It was to be determined which of 12 crystals of space group I-42m that contain sulfur has an elastic constant C13 of 56.05 GPa within 1.00 GPa. Candidates were calculated one after the other using UPET 0.3.1 at the PET-OMat-S level.

The formation energy of each candidate is known from earlier calculations and is listed below.

```
candidate  formation energy (eV/atom)
Li2Cu2WS4                     -0.4610
GaAgHg2S4                     -0.3195
Mg2InCuS4                     -0.9465
InCd2CuS4                     -0.5616
Zn2InCuS4                     -0.6537
TiCdCu2S4                     -0.7085
NaAg2PS4                      -0.4431
AlAgHg2S4                     -0.4435
MgCu2SiS4                     -0.7150
MgCd2HgS4                     -0.7066
LiAg2PS4                      -0.4391
AlCd2AgS4                     -0.7109
```

Since, for crystals of space group I-42m that contain sulfur, a higher formation energy has mostly been accompanied by a lower elastic constant C13 in earlier results, candidates are chosen with this in view.

TiCdCu2S4 was calculated first, yielding an elastic constant C13 of 62.92 GPa. The value exceeds the target. Accordingly, InCd2CuS4, whose formation energy is higher at -0.5616 eV/atom, was calculated next and yielded 50.50 GPa. A linear estimate from the last two results indicated a formation energy of about -0.6272 eV/atom. The nearest remaining candidate, Zn2InCuS4 (-0.6537 eV/atom), yielded 55.63 GPa. This crystal meets the tolerance and is recorded as the result of the search, which required three runs.